Candidates: 11 crystals of space group Pm-3m. Wanted: a transverse speed of sound of 4.9 km/s, tolerance 0.1 km/s. The transverse speed of sound is computed candidate by candidate with PBE in GPAW.

The volume per atom of each candidate is known from earlier calculations. The table below lists them.

```
candidate  volume per atom (Å³)
K3NaH4                     20.8
Cu4Br3Cl                   19.2
Ba4Se3O                    34.2
Sc3InC                     18.8
GePb3Se4                   28.3
Sc3GaC                     17.9
CeB6                       10.0
Sc3TlC                     18.8
Sc3AlC                     18.3
SrPb3Te4                   36.0
Mg8SiSn3                   25.0
```

Among crystals of space group Pm-3m, a larger volume per atom mostly goes with a lower transverse speed of sound. This is known from earlier results. The search uses it to pick candidates. The search starts with Cu4Br3Cl, which gives 1.3 km/s. That is too low. Next comes a crystal with a smaller volume per atom: CeB6, at 10.0 Å³. It gives 4.9 km/s. CeB6 meets the target with 4.9 km/s. The search took two runs.